Finding the pressure that sets the volume per atom of ZrHfTaN3 (P3m1)

The target is a volume per atom of 10.750 Å³ for ZrHfTaN3 (P3m1), with a tolerance of 0.030 Å³. The pressure is varied, and each setting is calculated with r2SCAN in the unnamed plane-wave code. Only the values 0, 5, 10 and 20 GPa can be sampled in the calculations.

A first run at 0 GPa yields 11.407 Å³. The value so far is too high. We know that pressure lowers the volume per atom. The next run therefore used 10 GPa. It gave 11.046 Å³.

The last two runs, joined by a straight line, point to about 18.2 GPa. At 20 GPa, the nearest available setting, the result is 10.740 Å³. The value is within the tolerance. No further runs are needed. The search took three runs.